Question: what strain along [11-20] under uniaxial stress gives LiNbO3 (R3c) a mean nearest-neighbour distance of 1.8905 Å, within 0.0008 Å? Runs at several settings with PET-MAD-S 1.6+D3(BJ) in UPET answer it. The calculations are limited to -3, -2, -1 and 0 %, and no other settings are possible.

Run 1 is at 0 %. It gives 1.9050 Å. The value so far is too high. Since stretching a crystal usually moves its atoms apart, the next setting should lie on the side that corrects this, so the next run uses -1 %. It gives 1.8998 Å. From the last two results, a straight line meets the target at roughly -2.8 %. The run at -3 %, the closest available, gives 1.8900 Å. That is close enough to the target 1.8905 Å, and the search ends after three runs.

The following table sets out each of these runs in the order in which it was made.

| strain (%) | mean nearest-neighbour distance (Å) |
|---|---|
| 0 | 1.9050 |
| -1 | 1.8998 |
| -3 | 1.8900 |